# Crystals of two elements: selection by density of states near the Fermi level

Calculations with HSEsol in the unnamed code are made for one candidate at a time to find which of 8 crystals of two elements has a density of states near the Fermi level of 0.194 states/eV per atom to within 0.030 states/eV per atom. The crystal structures were relaxed with r2SCAN beforehand.

Values of mean atomic mass, available for all candidates, are given in the following table.

| candidate | structure | mean atomic mass (u) |
|---|---|---|
| Ta3Nb | Fm-3m | 159 |
| TiN | rock salt | 31 |
| RuO2 | rutile | 44 |
| TiN | NiAs type | 31 |
| Ta3Mo | Fm-3m | 160 |
| Ge2Sn3 | Cm | 100 |
| TiCu2 | Cmcm | 58 |
| TiN | P6_3/mmc | 31 |

For crystals of two elements, earlier results link a higher mean atomic mass to a mostly higher density of states near the Fermi level. The next candidate is chosen on that basis.

1. Ta3Mo is calculated first and gives 0.889 states/eV per atom.
2. Since the result is above target, RuO2 is chosen for its lower mean atomic mass of 44 u. It gives 0.193 states/eV per atom.

The value agrees with 0.194 states/eV per atom within tolerance, which identifies this crystal as the one being searched for.